This search concerns 9 crystals that contain potassium, of which one with an effective electron mass within 0.01 mₑ of 0.27 mₑ is to be found. Each candidate is evaluated separately in Quantum ESPRESSO with PBEsol. All structures were relaxed beforehand with PBE, and these geometries were kept for the present calculations.

The table below lists the band gap of the candidates, as determined in earlier calculations.

| candidate | band gap (eV) |
|---|---|
| KAgSnF6 (F-43m) | 1.634 |
| KScTi2O6 (Amm2) | 2.494 |
| K2CuAs (Cmcm) | 0.957 |
| K2ZrAl2O6 (R-3m) | 2.718 |
| KAgSiF6 (F-43m) | 3.232 |
| CsKAgSbCl6 (F-43m) | 1.245 |
| K2NaAu3Sb2 (R-3m) | 0.868 |
| K6IBrO2 (P4/mmm) | 0.904 |
| KPH2 (P2_1/m) | 1.966 |

Earlier results for crystals that contain potassium show that those with a larger band gap mostly have a larger effective electron mass. This is used to guide the choice of candidates.

The search begins with CsKAgSbCl6, giving 0.35 mₑ. To bring the value down, the search moved to a smaller band gap: K2CuAs, with 0.957 eV, gave 0.27 mₑ. The value falls within the tolerance, so the search was stopped at this crystal.